# Worked example: which share of Si replaced by Ge yields the wanted Poisson's ratio for WSi2 (I4/mmm)

The Poisson's ratio of WSi2 (I4/mmm) depends on the share of Si replaced by Ge. We look for the share of Si replaced by Ge at which it equals 0.197, within 0.002. All runs use PBEsol in the unnamed plane-wave code. The calculations are limited to the settings 0, 25, 50, 75 and 100 %.

A first calculation at 50 % yields 0.175.

The value falls short of the target. We do not yet know the direction of change, so a second run is made at 100 %. The result is 0.197. This is within the tolerance. The search ends here.